**Setting the band gap of ZnCdHg2S4 (Cm) by thickness of a film with (010) faces**

The band gap of ZnCdHg2S4 (Cm) depends on the thickness of a film with (010) faces. Target: 1.242 eV, tolerance 0.030 eV. Each run is a PBE calculation in VASP. Results can be obtained only for 4.1, 6.2, 8.2 and 10.3 Å.

Start at 6.2 Å. Result: 1.356 eV. Too high. The direction is not yet known. A probe at 10.3 Å gives 1.093 eV.

The target lies between the results at 6.2 Å and 10.3 Å. Next is 8.2 Å, between them. It gives 1.234 eV. The result is close enough to 1.242 eV. The search ends here, after three runs.

All runs are listed below in the order they were made.

```
thickness (Å)  band gap (eV)
6.2                    1.356
10.3                   1.093
8.2                    1.234
```